There are 9 indium-doped crystals to choose from. We want one whose maximum gap near the Fermi level is 1.63 eV, to within 0.07 eV. The maximum gap near the Fermi level is calculated for each candidate in turn, with VASP 6.6.1 at the r2SCAN level.

Earlier calculations give the change in volume per atom of each candidate. The table below lists them.

```
candidate   crystal structure                      defect  change in volume (%)
ZnSnO3                    R3c  In-doped, cell of 40 atoms                  2.54
ZnGeN2                   R-3m  In-doped, cell of 28 atoms                  3.46
Mg2Cd2Te3S               Pmm2  In-doped, cell of 32 atoms                  1.08
ZnSiO3                    R-3  In-doped, cell of 40 atoms                  3.80
SnPb4Te5                 R-3m  In-doped, cell of 30 atoms                 -0.97
Si3Ge2SnN8                 Pm  In-doped, cell of 28 atoms                  3.21
Al2GaAs3                 Imm2  In-doped, cell of 30 atoms                  1.42
ZnCdHg2Te4               Pmm2  In-doped, cell of 32 atoms                  1.04
TiMnO3                    R-3  In-doped, cell of 40 atoms                  0.77
```

The choice is guided by earlier results for indium-doped crystals. They show that a larger change in volume per atom mostly comes with a larger maximum gap near the Fermi level. The first candidate is In-doped Si3Ge2SnN8. Its maximum gap near the Fermi level comes out as 2.30 eV. This is too high. So we pick a crystal with a smaller change in volume per atom: In-doped ZnSnO3, at 2.54 %. It gives 1.67 eV. This crystal matches the target within the tolerance. The search is done.